One candidate at a time, PBEsol calculations in the unnamed plane-wave code give the volume per atom of 11 crystals of space group Cmmm, until one reaches 23.95 Å³ within 0.50 Å³.

The candidates, with their known mean atomic mass:

```
candidate,mean atomic mass (u)
Pt7Ir,195
V2ZnAl5,38
Ta2S5,75
In4SbAs2P,95
Al5Co2Ru3,56
BaSrZr2O6,50
Al3Fe5,45
NbBiSe4,103
HfNb3O8,49
La3Si7,61
AgMo3,99
```

In crystals of space group Cmmm, earlier results link a higher mean atomic mass mostly to a larger volume per atom. This trend guides which candidate comes next.

1. We start with NbBiSe4, which gives 27.46 Å³.
2. Since the value exceeds the target, Ta2S5 follows, with a lower mean atomic mass (75 u) and a result of 23.82 Å³.

The result meets the target of 23.95 Å³ within tolerance, and the search ends with this crystal after two runs.